The aim is the biaxial strain in the (11-20) plane at which Zn3BeS4 (P3m1) has an in-plane stress of −1.569 GPa, within 0.300 GPa. Runs with PET-OMat-S in UPET are used to find it. Runs are available only at -2, -1, +1 and +2 %.

Starting at +1 % gives a value of 1.445 GPa. So far the value was too high. The next setting, −1 %, lies on the side indicated by the fact that more stretching needs more tensile stress. Its result was −1.487 GPa. This meets the target of −1.569 GPa within the tolerance, and the search stops after two runs.